The question is which of 12 films with (11-20) faces has a surface energy of 0.657 J/m², within 0.060 J/m². I calculated the surface energy for one candidate at a time, with PET-OMat-S in UPET. Here is the mean nearest-neighbour distance of each candidate, taken from earlier calculations.

| candidate | crystal structure | film | mean nearest-neighbour distance (Å) |
|---|---|---|---|
| AlIn2Sb3(11-20) | P3m1 | 4.5 Å | 2.743 |
| Al3Ga2As5(11-20) | R3m | 4.0 Å | 2.422 |
| Pt(11-20) | hcp | 5.5 Å | 2.573 |
| AlInSbAs(11-20) | R3m | 8.6 Å | 2.593 |
| KMgNiIO6(11-20) | P312 | 5.2 Å | 2.005 |
| PtBi(11-20) | NiAs type | 4.4 Å | 2.753 |
| MoSiC2(11-20) | P6_3mc | 4.7 Å | 1.874 |
| Ca2Y2As2C(11-20) | P-6m2 | 4.2 Å | 2.569 |
| AgRu(11-20) | WC type | 6.7 Å | 2.565 |
| NbCrAlC(11-20) | P-6m2 | 6.0 Å | 2.152 |
| Y3Si2I(11-20) | P-3m1 | 8.3 Å | 2.826 |
| Ga2In3As3P2(11-20) | R3m | 8.2 Å | 2.499 |

I went by a trend seen in earlier results for films with (11-20) faces. Those with a larger mean nearest-neighbour distance mostly have a lower surface energy. AlInSbAs(11-20) came first. Its surface energy is 0.345 J/m². The value is too low. Next came Al3Ga2As5(11-20), with a smaller mean nearest-neighbour distance of 2.422 Å. That gives 0.527 J/m². This falls short. NbCrAlC(11-20) has a smaller mean nearest-neighbour distance, 2.152 Å, so I tried it next. It gives 2.370 J/m². I stopped the search after three runs without a match. We were aiming for 0.657 J/m². The results and the search rule put the wanted mean nearest-neighbour distance between 2.152 Å and 2.422 Å. No candidate left untried has a mean nearest-neighbour distance in that window. The closest was Al3Ga2As5(11-20), with 0.527 J/m².